The task is to find the strain along [010] under uniaxial stress at which Al8In2Sb5P5 (Cm) has a band gap of 0.620 eV, give or take 0.003 eV. We use PBE in VASP 6.6.1 and try one setting after another. Only 0, +1.5, +3 and +4.5 % are available as settings for the runs, and any answer must be chosen from among them.

The first run is made at 0 % and gives a value of 0.529 eV. Since the first run sat at the edge of the available settings and its value was too low, all remaining candidates lie on one side. Of these, +3 % comes next, and it gives 0.620 eV. That result is close enough to the target, 0.620 eV, and the search ends after two runs.